The task is to pick, from 9 crystals of space group Imm2, a crystal with a maximum zone-centre phonon frequency without LO shift of 344.15 cm⁻¹ within 3.00 cm⁻¹. We calculate the maximum zone-centre phonon frequency without LO shift with GFN1-xTB in tblite, one candidate at a time. We begin from the bulk modulus of each candidate, known from earlier calculations and shown in the table below.

| candidate | bulk modulus (GPa) |
|---|---|
| Ga5AsP4 | 67 |
| Al5AsP4 | 69 |
| Ga2InAsP2 | 68 |
| B5SbAs2P2 | 152 |
| In3As2P | 58 |
| AlGaInP3 | 72 |
| Al2GaP3 | 66 |
| In5AsP4 | 64 |
| Al4GaAs5 | 65 |

In earlier results for crystals of space group Imm2, the bulk modulus and the maximum zone-centre phonon frequency without LO shift mostly rise together, those with a higher bulk modulus having a higher maximum zone-centre phonon frequency without LO shift. We follow this trend in choosing.

1. A first calculation for In3As2P yields a maximum zone-centre phonon frequency without LO shift of 326.27 cm⁻¹.
2. Being below the target, this points to a higher bulk modulus, so we try In5AsP4 at 64 GPa. It yields 346.34 cm⁻¹.

This is the crystal we wanted, and the search ended after two runs.